Matching a wanted volume per atom within crystals of space group Pmm2

To find which of 11 crystals of space group Pmm2 reaches a volume per atom of 24.518 Å³ within 0.800 Å³, the candidates are calculated in turn with MACE-MPA-0 in MACE.

The mean atomic mass of each candidate is already known and is listed below.

<table>
<tr><th>candidate</th><th>mean atomic mass (u)</th></tr>
<tr><td>Ag12Sn3Sb</td><td>110.8</td></tr>
<tr><td>NbMnNiIr</td><td>99.7</td></tr>
<tr><td>Ta3Nb3Ga2</td><td>120.1</td></tr>
<tr><td>CuAg2Pd3Sn2</td><td>104.5</td></tr>
<tr><td>CaCdAsI</td><td>88.6</td></tr>
<tr><td>Ca2Ag2SbAs</td><td>82.1</td></tr>
<tr><td>Zr4Ti3SnO16</td><td>36.8</td></tr>
<tr><td>HfSi2GeO8</td><td>36.3</td></tr>
<tr><td>AuSn2PO6</td><td>56.1</td></tr>
<tr><td>GaInSbAs</td><td>95.3</td></tr>
<tr><td>TiWC2</td><td>63.9</td></tr>
</table>

In earlier results for crystals of space group Pmm2, the volume per atom mostly rises with the mean atomic mass, so that a higher mean atomic mass goes with a larger volume per atom. The candidates are chosen accordingly.

1. For the first candidate, HfSi2GeO8, the calculation gives 9.565 Å³.
2. The result is below the target. The search therefore moves to a crystal with a higher mean atomic mass, Ca2Ag2SbAs (82.1 u), which gives 25.045 Å³.

The search is complete after two runs, because this crystal matches the target within the tolerance.